Adjustment of the biaxial strain in its plane to reach a chosen film height for HfSnSe2S2 (single layer)

The aim here is to find the biaxial strain in its plane at which HfSnSe2S2 (single layer) has a film height of 3.209 Å, within 0.009 Å, using PBEsol calculations in CP2K. Calculations can be carried out only at 0, +1.5, +3 and +6 %, so any answer is restricted to these settings.

A first calculation at 0 % returns 3.300 Å. The first run used a setting at the end of the available range, and its result was too high. Only settings on one side therefore remain, and the next to try is +1.5 %, which gives 3.258 Å. A linear estimate from the last two results puts the target at roughly +3.3 %, so the next run is at +3 %. It gives 3.215 Å. With this value inside the tolerance, the workflow finishes.

For reference, the runs are tabulated below in the sequence in which they were made.

```
strain (%)	height (Å)
0	3.300
1.5	3.258
3	3.215
```